For GaInO3 (C2/m), we look for the pressure at which the mean nearest-neighbour distance comes to 1.9597 Å, allowing a deviation of 0.0020 Å. Each run uses PBEsol in the unnamed code. Calculations are available only at the following settings: 0, 4, 8 and 16 GPa.

We begin at 0 GPa and obtain 1.9714 Å. The value so far is too high. Because pressure usually brings the atoms closer together, the next setting should lie on the side this indicates, so we try 4 GPa. It gives 1.9598 Å. This is within the tolerance, so the search ends.